Among 9 crystals of space group P-6m2 that contain hydrogen, one with a density within 0.1 g/cm³ of 4.2 g/cm³ is sought. Calculations with r2SCAN in VASP 6.6.1 are run for one candidate at a time.

The mean atomic mass is already known for every candidate and is listed below.

<table>
<tr><th>candidate</th><th>mean atomic mass (u)</th></tr>
<tr><td>KMgScH6</td><td>13</td></tr>
<tr><td>KCdHCO3</td><td>30</td></tr>
<tr><td>CsCdHCO3</td><td>44</td></tr>
<tr><td>CsPbHCO3</td><td>57</td></tr>
<tr><td>RbCdHCO3</td><td>37</td></tr>
<tr><td>YHSe</td><td>56</td></tr>
<tr><td>CaScSiH</td><td>29</td></tr>
<tr><td>CdAgHCO3</td><td>40</td></tr>
<tr><td>Zn2PH</td><td>41</td></tr>
</table>

For crystals of space group P-6m2 that contain hydrogen, earlier results suggest that the density is mostly higher where the mean atomic mass is higher. Candidates are chosen with this in mind. The first candidate is KMgScH6, and its density comes out as 2.1 g/cm³. Since the value is below the target, a candidate with a higher mean atomic mass is chosen: RbCdHCO3, at 37 u. Its result is 4.3 g/cm³. Here the search is complete. This is the crystal that matches 4.2 g/cm³.